Reaching a set uniaxial stress in Ba3Ti2SnO9 (P4/mmm) by changing the strain along [001] under uniaxial stress

The question is at which strain along [001] under uniaxial stress the uniaxial stress of Ba3Ti2SnO9 (P4/mmm) reaches 2.5 GPa, within 0.3 GPa. We answer it with rigid-ion Morse calculations in LAMMPS 22 Jul 2025. Only -1.6, -0.8, +0.8 and +1.6 % are possible settings for a run here.

At -0.8 % the result is -1.4 GPa.

The value so far is too low. Since more stretching needs more tensile stress, the next setting to try is +1.6 %, and it gives 2.5 GPa.

That lands within the tolerance around the target 2.5 GPa, and we stop.